This search looks for a crystal with a band gap of 4.00 eV, within 0.20 eV, among 9 crystals of three elements. Each candidate in turn gets a G0W0@PBEsol calculation in VASP 6.6.1. A relaxation with PBEsol precedes these calculations and supplies the crystal structures. The following table gives the mean atomic mass of the candidates, known before the search.

| candidate | structure | mean atomic mass (u) |
|---|---|---|
| Ca2AsCl | P3m1 | 48 |
| Al2GaN3 | P6_3mc | 28 |
| ScInO3 | P6_3/mmc | 42 |
| Si2N2O | Cmc2_1 | 20 |
| Cs2SiF6 | Fm-3m | 45 |
| ZrTiO4 | P-4m2 | 34 |
| AlBAs2 | P3m1 | 47 |
| BC2N | P222_1 | 12 |
| Hf2SN2 | Immm | 83 |

For crystals of three elements, earlier results indicate that the mean atomic mass and the band gap mostly move in opposite directions. The search therefore picks candidates by their mean atomic mass. For the first candidate, Ca2AsCl, the calculation yields a band gap of 2.48 eV. This is too low, so the next candidate has a lower mean atomic mass: ScInO3, at 42 u. It gives 3.63 eV. The result lies below the target. We move to a lower mean atomic mass and take ZrTiO4 (34 u), which yields 3.95 eV. ZrTiO4 meets the target with 3.95 eV, after three runs.